## Search for a target band gap among crystals of 5 elements

Among 10 crystals of 5 elements, one with a band gap of 1.82 eV within 0.20 eV is sought. Candidates are calculated one after another using rSCAN in VASP. The crystal structures were relaxed beforehand with r2SCAN. Already known for all candidates is the mean atomic mass, shown in the table below.

| candidate | mean atomic mass (u) |
|---|---|
| BaSrZrTiO6 (P4_2/mmc) | 46.0 |
| Sr2Pd4SbAs2P (P4mm) | 90.3 |
| Zr3VRuMoSi3 (Pm) | 67.3 |
| HfIn4Si2GeO14 (Cm) | 45.0 |
| Si6GeSn2PbC6 (Pm) | 47.4 |
| KBe2BO3F2 (R32) | 17.1 |
| Zr2Hf2NbC3N2 (Imm2) | 69.6 |
| BaSr3Nb2Al2O12 (I4mm) | 41.6 |
| BaNaNbBiO6 (F-43m) | 55.8 |
| ScGaSiGeO7 (P1) | 29.8 |

The choice of candidates rests on a trend seen in earlier results for crystals of 5 elements, where a higher mean atomic mass mostly comes with a smaller band gap. ScGaSiGeO7 is taken first and gives 4.60 eV. Since the result is too high, BaNaNbBiO6 is chosen next for its higher mean atomic mass (55.8 u). Its calculation yields 0.00 eV. This is too low, so a crystal with a lower mean atomic mass is taken next: BaSr3Nb2Al2O12, whose mean atomic mass is 41.6 u. It gives 0.79 eV. The search ended without a match. The results so far and the rule that guided the search place the wanted crystal at a mean atomic mass between 29.8 u and 41.6 u, but none of the untried candidates lies in that range. The closest result was that of BaSr3Nb2Al2O12, at 0.79 eV.